# Target density of CoIrGe (P6_3/mmc): scan over pressure

This search looked for the pressure at which CoIrGe (P6_3/mmc) had a density of 14.36 g/cm³, within 0.03 g/cm³. All runs used PBEsol in VASP. Calculations were possible only at 0, 3, 6 and 12 GPa, so the search was restricted to these settings.

The first run, at 12 GPa, gave 14.81 g/cm³. So far the value had been too high. It is established that pressure raises the density, so 3 GPa was chosen for the next run, and it gave 14.37 g/cm³. The value fell within the tolerance around the target of 14.36 g/cm³, which ended the search.